Which of 10 crystals that contain silicon has a mean nearest-neighbour distance of 2.5370 Å, within 0.0400 Å? We calculate the mean nearest-neighbour distance for one candidate at a time, using PBE in GPAW. We already know the mean atomic mass for all candidates. The table shows these values.

```json
[
  {"candidate": "Ti3Pt3SiGe2", "structure": "I-4m2", "mean atomic mass (u)": 100.2},
  {"candidate": "HfV2SiC2", "structure": "P3m1", "mean atomic mass (u)": 55.4},
  {"candidate": "TiSi2N4", "structure": "I-42d", "mean atomic mass (u)": 22.9},
  {"candidate": "Si3GeSn2", "structure": "I-4m2", "mean atomic mass (u)": 65.7},
  {"candidate": "Si5Ge", "structure": "I-4m2", "mean atomic mass (u)": 35.5},
  {"candidate": "Si5Ge3C4", "structure": "P3m1", "mean atomic mass (u)": 33.9},
  {"candidate": "Zr3Si2", "structure": "P4/mbm", "mean atomic mass (u)": 66.0},
  {"candidate": "Ba3Al3SiGe2", "structure": "R32", "mean atomic mass (u)": 74.0},
  {"candidate": "Ge2SiN4", "structure": "R3m", "mean atomic mass (u)": 32.8},
  {"candidate": "Ca2Si", "structure": "antifluorite", "mean atomic mass (u)": 36.1}
]
```

The choice was guided by earlier results for crystals that contain silicon. In that group, those with a higher mean atomic mass mostly have a larger mean nearest-neighbour distance. The first candidate is Si5Ge. Its mean nearest-neighbour distance comes out as 2.3826 Å. Since the result is too low, we look for a higher mean atomic mass. HfV2SiC2 has 55.4 u. Its result is 2.1925 Å. For HfV2SiC2, the result went the wrong way. The rule of thumb does not hold here. The mean atomic mass alone does not decide the result. The search goes on. Since the result is too low, we look for a higher mean atomic mass. Ba3Al3SiGe2 has 74.0 u. Its result is 2.8726 Å. We draw a straight line through the last two results. It meets the target at a mean atomic mass of about 64.8 u. The nearest remaining crystal is Si3GeSn2 (65.7 u). Its result is 2.5430 Å. It meets the target within the tolerance. The search needed four runs to find this crystal.